The search covers 10 crystals that contain germanium, looking for one with a minimum optical phonon frequency of 78 cm⁻¹, within 2 cm⁻¹. Each candidate is calculated separately with SevenNet-l3i5 in SevenNet 0.13.0. Each candidate's bulk modulus has been calculated before. The values are as follows.

| candidate | structure | bulk modulus (GPa) |
|---|---|---|
| SiGeAs2O | Cc | 12.72 |
| HfGeSe4 | I4_1/a | 71.18 |
| Co3IrSi3Ge | R3 | 161.52 |
| Zr2HfGeS8 | P-42m | 92.31 |
| CoNiSiGe | Pmm2 | 166.23 |
| Hf2V2SiGe | P4mm | 147.91 |
| ZnAg2GeSe2S2 | Fmm2 | 50.44 |
| HfGeO4 | I-4m2 | 166.94 |
| PdRu3Si3Ge | Pm | 171.92 |
| NiPd2Pt2Ge | Pmmm | 158.77 |

The search is guided by earlier results for crystals that contain germanium, in which a higher bulk modulus usually came with a higher minimum optical phonon frequency. Calculated first, Co3IrSi3Ge yields a minimum optical phonon frequency of 88 cm⁻¹. The value is above the target, so the next choice is Hf2V2SiGe, with a lower bulk modulus of 147.91 GPa, and it gives 86 cm⁻¹. If the last two results are joined by a straight line, the target falls at a bulk modulus of roughly 93.47 GPa. Of the remaining crystals, Zr2HfGeS8 (92.31 GPa) is nearest, and it yields 63 cm⁻¹. After three runs, the search stops here. The pattern in the data, together with the rule behind the search, places the wanted bulk modulus somewhere between 92.31 GPa and 147.91 GPa. None of the remaining candidates lies in that interval, and the best result so far is 86 cm⁻¹, for Hf2V2SiGe.